Choosing the share of Na replaced by K for a desired mean nearest-neighbour distance in Na3SbS4 (I-43m)

This section determines the share of Na replaced by K for which Na3SbS4 (I-43m) attains a mean nearest-neighbour distance of 2.661 Å, to within 0.006 Å, using PBE+D4 calculations in CP2K 2026.2. The calculations are possible at the settings 0, 33.3, 66.7 and 100 % and at no others.

The initial run is made at 66.7 % and gives 2.651 Å.

This is too low, and a single run does not show which way the setting should move, so a second run is made at 33.3 %. It gives 2.623 Å.

Since the last step led away from the target, the setting is moved to the opposite side, to 100 %, and gives 2.680 Å.

No available setting meets the target. The neighbouring settings 66.7 % and 100 % give results on either side of 2.661 Å, but both lie outside the tolerance. Of the two, 66.7 % comes closer, with 2.651 Å, and a linear interpolation between them places the target at about 78 %.